Among 17 crystals of space group C222 that contain oxygen, one with a formation energy within 0.04 eV/atom of -2.53 eV/atom is sought. Calculations with PBE in Quantum ESPRESSO are run for one candidate at a time. Listed below is the mean nearest-neighbour distance of the candidates, as found in earlier calculations.

| candidate | mean nearest-neighbour distance (Å) |
|---|---|
| Ti3VO8 | 1.932 |
| HfSi2O6 | 1.665 |
| Ti2SnO6 | 1.830 |
| Ti2GeO6 | 1.784 |
| Ti3NbO8 | 1.969 |
| HfV2O6 | 1.799 |
| HfTi2O6 | 1.834 |
| ZrTi3O8 | 1.955 |
| HfNb2O6 | 1.916 |
| Si2GeO6 | 1.636 |
| ZrGe3O8 | 1.929 |
| Ti3TaO8 | 1.972 |
| ZrHf2TiO8 | 2.016 |
| Zr2HfTiO8 | 2.021 |
| Si2SnO6 | 1.661 |
| ZrHf3O8 | 2.068 |
| Hf2GeO6 | 1.844 |

The choice of candidates follows a pattern seen in earlier results for crystals of space group C222 that contain oxygen: a larger mean nearest-neighbour distance mostly comes with a lower formation energy.

First in line is ZrTi3O8, with a formation energy of -3.13 eV/atom. With the result too low, Ti2GeO6 follows, having a smaller mean nearest-neighbour distance of 1.784 Å. It gives -2.55 eV/atom. This is the crystal that was looked for, so the search ends here.